The aim is to find the biaxial strain in its plane that gives SiP (single layer) a film height of 4.71 Å, within 0.01 Å. This is worked out with a series of calculations using r2SCAN in VASP 6.6.1. Results can be obtained for -2, -1, 0, +1 and +2 % and nothing in between.

We start at +2 % and get 4.58 Å.

The opening run sat at one end of the range of settings, and its value was too low. With only one direction left to explore, we move to +1 %, which produces 4.62 Å.

A straight line through the last two runs reaches the target at about −1.2 %. The nearest available setting is −1 %, which gives 4.71 Å.

That is within the tolerance, so the search ends here after three runs.